**Tuning the biaxial strain in the (0001) plane to reach a chosen volume per atom for Na6BiP (P-6m2)**

For Na6BiP (P-6m2), the question was which biaxial strain in the (0001) plane would bring the volume per atom to 26.942 Å³, within 0.060 Å³. Runs with PET-OMAD-S in UPET were made to settle it. Calculations were limited to the settings 0, +0.75, +1.5 and +2.25 %.

The search started with a run at +2.25 %, which gave 28.036 Å³. At this stage the value was too high. It is known that stretching a crystal usually gives it more volume. The search therefore continued with +0.75 %, and the result was 27.278 Å³.

Treating the last two results as lying on a straight line gave an estimate of about +0.09 %, so the next run was made at 0 %, yielding 26.908 Å³. The run at 0 % gave 26.908 Å³, which was within the tolerance, so the search ended there.